# Screening crystals that contain cobalt by Debye temperature

Task: pick out, from 11 crystals that contain cobalt, one with a Debye temperature of 345 K (within 8 K). The Debye temperature comes from PBE runs in VASP, one crystal per run. We start from known values. Earlier calculations give the volume per atom listed here for each candidate.

| candidate | volume per atom (Å³) |
|---|---|
| ZrCoAs (half-Heusler) | 16.591 |
| CoMoSi (half-Heusler) | 14.216 |
| Na2LiCo3O6 (C2/m) | 9.241 |
| Nb2MnCoSb2 (R3m) | 17.804 |
| Co2Rh (CdI2 type) | 12.250 |
| Ta2CoMo (Heusler) | 15.717 |
| CoAu3 (Cu3Au type) | 16.640 |
| TiVMnCo (P4mm) | 12.515 |
| CoSi2 (I4/mmm) | 12.023 |
| CoCu3 (Cu3Au type) | 11.759 |
| YCoO3 (cubic perovskite) | 10.412 |

We use a rule from earlier results for crystals that contain cobalt. A larger volume per atom usually comes with a lower Debye temperature. This guides the choice.

The first candidate is YCoO3. Its Debye temperature comes out at 464 K.

That is too high. So we pick a crystal with a larger volume per atom: Co2Rh, whose volume per atom is 12.250 Å³. It gives 475 K.

The result for Co2Rh moved away from the target, against the rule of thumb. So the volume per atom is not all that counts. We carry on. A larger volume per atom should bring the value down. So we try Ta2CoMo, at 15.717 Å³. The result is 343 K.

This crystal meets the target of 345 K. The search is complete.